Here I look among 13 crystals that contain phosphorus for one with a minimum direct gap of 1.8 eV within 0.1 eV, calculating each candidate in turn with MS2 in GPAW 26.7.0. Earlier calculations give the formation energy of each candidate, as listed below.

```
candidate          formation energy (eV/atom)
B2PN (R3m)                             -0.325
In3As2P (P3m1)                         -0.234
B4Sb2AsP (I-42m)                        0.086
Al2AsP (R3m)                           -0.675
In3BP4 (P-43m)                         -0.092
GaB2P3 (I-4m2)                         -0.276
GaAlP2 (R3m)                           -0.591
Al2GaP3 (I-4m2)                        -0.651
Na2InCuP2 (P-4m2)                      -0.287
AlSiP (P3m1)                           -0.461
Al3As2P (P3m1)                         -0.647
GaP (wurtzite)                         -0.402
InP (zinc blende)                      -0.246
```

Among crystals that contain phosphorus, a higher formation energy has mostly gone with a smaller minimum direct gap in earlier results, and this guides my choice.

1. For In3As2P, my first candidate, I obtain 0.3 eV.
2. The value is too low, so the next candidate is Al2GaP3, with a lower formation energy of -0.651 eV/atom. It yields 2.3 eV.
3. A straight line through the last two results puts the target at a formation energy of about -0.547 eV/atom. Of the crystals left, GaAlP2 comes nearest (-0.591 eV/atom), and it gives 2.4 eV.
4. Contrary to the rule of thumb, GaAlP2 brings me further from the target. I note that the formation energy is not all that counts and carry on. To bring the value down I need a higher formation energy, so I calculate GaP (-0.402 eV/atom) and find 1.8 eV.

With this I have found the crystal for the target of 1.8 eV after four runs.